Setting the density of states near the Fermi level of WP2 (Cmc2_1) by thickness of a film with (010) faces

For WP2 (Cmc2_1), the thickness of a film with (010) faces is varied until the density of states near the Fermi level equals 0.82 states/eV per atom within 0.03 states/eV per atom. Each run is an LDA calculation in GPAW. The accessible settings are limited to 5.5, 11.1, 16.6 and 22.2 Å.

At 16.6 Å, the first result is 0.33 states/eV per atom. Since the result falls short of the target and a single point gives no direction, a probe at 22.2 Å follows. It returns 0.29 states/eV per atom. The step increased the deviation. Going the other way, to 11.1 Å, gives 0.38 states/eV per atom. Continuing in the same direction, the run at 5.5 Å gives 0.81 states/eV per atom. This satisfies the tolerance, so no further runs are needed. Total: four runs.